Search among crystals that contain oxygen for a target minimum direct gap

This section records a search among 13 crystals that contain oxygen for one with a minimum direct gap of 8.570 eV, within 0.200 eV. Each candidate was calculated in turn with DD-PBE0 in VASP 6.6.1. The crystal structures come from an earlier relaxation with HSE06.

The known mean atomic mass of the candidates is as follows.

```
candidate  structure  mean atomic mass (u)
HfTiO4         I-4m2                  48.4
ZrGe2SnO6     P4/mmm                  45.1
CaSi2O5         C2/c                  22.0
WO3           P6/mmm                  58.0
SnPbO3        I4/mcm                  74.8
TiSnO4         I-4m2                  38.4
NbAlO4          C2/m                  30.6
ScAlO3          R-3c                  24.0
LaAlO3          R-3c                  42.8
BiFeO3           R3c                  62.6
BaO        NiAs type                  76.7
ZrTiO4         I-4m2                  33.8
La2O3          P-3m1                  65.2
```

For crystals that contain oxygen, earlier results indicate that a higher mean atomic mass mostly goes with a smaller value of minimum direct gap, and I chose the candidates with this in mind. For the first candidate, HfTiO4, the minimum direct gap is 4.232 eV. Too low, so I looked for a lower mean atomic mass and took CaSi2O5 (22.0 u). The result is 8.486 eV. This crystal is the one I was looking for.